### Adjusting strain along [1-100] under uniaxial stress to reach a target volume per atom in Al6SiGe (P-6m2)

Target for this series: a volume per atom of 16.786 Å³ for Al6SiGe (P-6m2), within 0.006 Å³, by adjusting the strain along [1-100] under uniaxial stress. Calculations are done with PBE in GPAW. Calculations could be carried out only at the following settings: -1.5, 0, +1.5 and +3 %.

A first calculation was made at 0 %. It gave 16.705 Å³. It is known that stretching a crystal usually gives it more volume. As the present value is too low, the search moved to +1.5 %, which gave 16.788 Å³. The target is thus met within the tolerance, and the search concludes. Interpolation between the runs places exactly 16.786 Å³ near +1.46 %.